Step by step: reaching a chosen mean nearest-neighbour distance in SiC (zinc blende) by changing the shear strain between [001] and [110]

We want to find the shear strain between [001] and [110] at which SiC (zinc blende) has a mean nearest-neighbour distance of 1.8724 Å, allowing 0.0010 Å either way. Each run is a calculation with PET-OMAD-S in UPET 0.3.1. Runs are available at 0, +1.5, +3 and +4.5 % and at no other settings.

We start at +1.5 % and get 1.8796 Å. The value is above the target, but a single run does not show the direction. A second run at 0 % gives 1.8871 Å. Drawing a straight line through the last two results, we expect the target near +2.9 %. We run at +3 %, the closest setting we can use, and get 1.8725 Å. That is within the tolerance, and no further runs are needed.